Density of Ta3WS8 (Imm2) as a function of biaxial strain in the (010) plane, and where it meets the target

Using LDA in SIESTA, I looked for the biaxial strain in the (010) plane that brings the density of Ta3WS8 (Imm2) to 7.586 g/cm³, to within 0.030 g/cm³. I should say that runs are possible at -2.4, -1.2, 0, +1.2 and +2.4 % and at nothing in between.

I started at 0 %, which gave 7.877 g/cm³. Up to now the value is too high. It is known that stretching a crystal usually lowers its density. Following that, the search moves on to +1.2 %, where the result is 7.736 g/cm³. A straight line through the last two runs reaches the target at about +2.5 %. The nearest setting available is +2.4 %, which gave 7.603 g/cm³. This result is close enough to 7.586 g/cm³, so no further runs are needed. The search took three runs in total.